**A search over pressure for a target mean nearest-neighbour distance in TlPbI2Br (Pmmm)**

We want to find the pressure at which TlPbI2Br (Pmmm) has a mean nearest-neighbour distance of 3.135 Å, to within 0.004 Å. The calculations are done with PBEsol in VASP 6.6.1. Each run must use one of the settings 0, 0.5, 1, 1.5 and 2 GPa. Other settings are not available.

Run 1 is made at 0 GPa. Result: 3.214 Å.

Known from physics: pressure usually brings the atoms closer together. With the current value too high, the search moves to 0.5 GPa and obtains 3.191 Å.

A straight line through the two latest points gives about 1.72 GPa. We run the nearest available setting, 1.5 GPa, and get 3.154 Å.

From a linear estimate through the two most recent runs, the target should lie at about 2.01 GPa. The next run is at 2 GPa, the nearest available setting, and gives 3.138 Å.

The result is within the tolerance, which completes the search. In total we made four runs.